I wanted to find the biaxial strain in the (0001) plane at which SiO2 (P3_121) has a volume per atom of 12.51 Å³ (tolerance 0.04 Å³), so I ran CP2K with PBE+D3 at several settings. Of all the settings, only 0, +1.2, +2.4 and +3.6 % are open to me for runs.

My first run, at +3.6 %, gave 13.27 Å³. The value so far was too high. Since stretching a crystal usually gives it more volume, I knew which side to go to, and the next run at +2.4 % gave 13.00 Å³. Following a straight line through the last two results, I expected the target near +0.2 %. So I tried 0 %, the nearest setting, and got 12.49 Å³. This meets the target of 12.51 Å³ within the tolerance, and I ended the search after three runs.